The aim is a mean nearest-neighbour distance of 2.6047 Å (tolerance 0.0030 Å) for La2Se2O (P2_1/c), to be reached by varying the share of Se replaced by S. Calculations use MACE-MPA-0 in MACE. Calculations are available only at 0, 12.5, 62.5, 87.5 and 100 %.

Starting from 12.5 %, the calculation gives 2.6490 Å. This is too high, and one run does not show which direction lowers it. A second run at 87.5 % gives 2.6041 Å. No further adjustment is required, as this result meets the tolerance. Linear interpolation places exactly 2.6047 Å at roughly 86.5 %.